The aim is to find, among 9 crystals that contain indium, one with a minimum direct gap of 1.27 eV, within 0.04 eV. Candidates are calculated one by one with HSEsol in VASP. The geometries used here were relaxed with PBE+D3(BJ) in an earlier step. The table lists the known mean atomic mass of each candidate.

| candidate | structure | mean atomic mass (u) |
|---|---|---|
| In4TeSe2S | P3m1 | 97.11 |
| In2SeS | P-3m1 | 85.17 |
| AlInSe3 | Cm | 75.74 |
| In2Te3 | Imm2 | 122.49 |
| In2S3 | R-3m | 65.16 |
| InSbTeSe2 | R3m | 104.42 |
| Ga2In2Se3S | P3m1 | 79.76 |
| In2Se3 | Imm2 | 93.31 |
| GaInS2 | P6_3mc | 62.17 |

Among crystals that contain indium, earlier results link a higher mean atomic mass to a smaller minimum direct gap in most cases. The search uses this. The first run, on AlInSe3, yields 2.01 eV. This is too high, so the next candidate has a higher mean atomic mass: InSbTeSe2, at 104.42 u. It gives 1.21 eV. Linear estimate: a mean atomic mass of about 102.27 u. Nearest remaining candidate: In4TeSe2S, at 97.11 u, giving 0.83 eV. The value of In4TeSe2S went the wrong way, so the mean atomic mass does not settle the result on its own. The search continues. A lower mean atomic mass should raise the result, so In2SeS (85.17 u) follows and gives 1.29 eV. This crystal fits the target, and no further candidates are needed.